For AlGa3As2P2 (Amm2), a density of 4.160 g/cm³ is wanted, within 0.006 g/cm³. The strain along [010] under uniaxial stress that gives it is found from PBE calculations in Quantum ESPRESSO. Calculations can be carried out at -2.4, -1.2, 0, +1.2 and +2.4 %, and at no other settings.

The search is started at -2.4 %. The result is 4.243 g/cm³. The present value is too high. The side to search is set by a known relation: stretching a crystal usually lowers its density. Accordingly -1.2 % is used. It yields 4.214 g/cm³. The target is placed at about +1.0 % by a straight line through the last two runs. The run at +1.2 %, the nearest setting, gives 4.158 g/cm³. This lies within the tolerance of the target. The search is finished after three runs.